Screening crystals that contain tin for a target band gap

The target was a band gap of 0.807 eV, within 0.100 eV, and the candidates were 13 crystals that contain tin. I calculated them one at a time with PBEsol in SIESTA. The crystal structures had been relaxed with r2SCAN before these calculations. I already had the mean atomic mass for all candidates:

```
candidate	structure	mean atomic mass (u)
Cu2AgSn	P-6m2	88.42
Cu2PdSn	P2_1/m	88.06
Sn3N4	I-43d	58.88
BaSnO3	cubic perovskite	60.81
Si3SnO8	Cmmm	27.58
InAg6Sn	P4/mmm	110.09
Ca3HfSnO7	I4mm	44.12
CoSnO3	R-3	45.13
MgSi2SnN4	Cm	31.90
Ti2SnPbO6	P4mm	51.76
Cd2Ag4GeSnS8	Pm	69.01
Cu4SiSnTe6	Cm	97.21
MgCu2SnSe4	I-42m	73.25
```

I relied on a trend seen in earlier results for crystals that contain tin: a higher mean atomic mass mostly came with a smaller band gap.

My first pick was MgCu2SnSe4, with a result of 0.000 eV. The result fell short, so the next pick was Ti2SnPbO6, which has a lower mean atomic mass (51.76 u). That gave 0.856 eV. With this crystal inside the tolerance, the search was complete after two runs.